### Screening crystals of space group I-42m by lattice thermal conductivity at 300 K

Using PET-OMat-S+D3(BJ) in UPET, we search 10 crystals of space group I-42m for one with a lattice thermal conductivity at 300 K of 7.42 W/(m K), allowing a deviation of 1.00 W/(m K). Candidates are calculated one at a time. Before the search begins, the mean atomic mass is known for every candidate. The table lists these values.

| candidate | mean atomic mass (u) |
|---|---|
| Al3InSb4 | 85.4 |
| Al3InP4 | 40.0 |
| AlAgHg2Te4 | 130.8 |
| Al3InAs4 | 61.9 |
| CdCu2GeTe4 | 102.8 |
| TlAgHg2Te4 | 153.0 |
| Cu2HgGeTe4 | 113.8 |
| Al4Sb2AsP | 57.2 |
| ZnCu2GeTe4 | 96.9 |
| NiSi3P4 | 33.4 |

For crystals of space group I-42m, a higher mean atomic mass has mostly gone together with a lower lattice thermal conductivity at 300 K in earlier results, and this helps us decide which candidate to try. A first calculation for Al3InSb4 gives 14.65 W/(m K). That is too high. Moving to a higher mean atomic mass, we take CdCu2GeTe4, whose mean atomic mass is 102.8 u. Its result is 3.13 W/(m K). The linear estimate from the last two results is a mean atomic mass of about 96.3 u. The closest remaining candidate is ZnCu2GeTe4, with 96.9 u, and it yields 7.82 W/(m K). That is close enough to 7.42 W/(m K), and the search among the crystals is complete.